Pressure needed for a chosen bulk modulus in HfB2 (P6/mmm)

This entry tracks a search for the pressure that brings the bulk modulus of HfB2 (P6/mmm) to 264.64 GPa, within 2.00 GPa, using PBEsol calculations in Quantum ESPRESSO 7.5. Bear in mind that we can only look at 0, 2.5, 5 and 10 GPa, since those are the settings for which runs can be done here.

A first calculation at 2.5 GPa yields 274.00 GPa. The value is above the target. With only one point the direction is not yet known, so we tried 0 GPa next and got 264.32 GPa.

That is close enough to the target of 264.64 GPa, and the search ends. An interpolation between the runs puts the point where the value equals 264.64 GPa at about 0.08 GPa.